Finding a crystal with a required Young's modulus among crystals that contain aluminium

This section shows how to search a set of 11 crystals that contain aluminium for a Young's modulus of 51.44 GPa, within 7.00 GPa. The Young's modulus of each candidate is calculated in turn with PET-OMAD-S in UPET 0.3.1.

For each candidate, the formation energy is known from earlier calculations and is shown below.

```
candidate,formation energy (eV/atom)
AlGa2Sb3 (P3m1),-0.1183
Al2W5Mo (P-4m2),-0.0703
AlIn4Sb5 (R3m),-0.0745
YAl2Ga3N6 (Cm),-0.9825
BaSr2Al3Ge3H3 (R3),-0.5458
Al2GaInSb3As (Pm),-0.1382
AlSb (NiAs type),0.0175
Al2Ga3InN6 (R3),-0.7861
Y3Al2GaIn2N8 (Cm),-0.8757
TiTaAl5W (P4/mmm),-0.2067
Al3GaIn5Sb3As6 (P31m),-0.1791
```

For crystals that contain aluminium, earlier results suggest a simple rule: where the formation energy is higher, the Young's modulus is mostly lower. We let this rule guide the search.

1. A first calculation is made for AlGa2Sb3. The result is 68.84 GPa.
2. The result lies above the target. We therefore turn to Al2W5Mo, which has a higher formation energy of -0.0703 eV/atom, and obtain 332.20 GPa.
3. Against our expectation, Al2W5Mo takes us further from the target. Evidently the formation energy does not determine the result on its own. Since the value is too high, the next candidate should have a higher formation energy. We take AlSb (0.0175 eV/atom) and find 47.40 GPa.

With this result we have found the crystal we were looking for, and no further candidates need to be examined.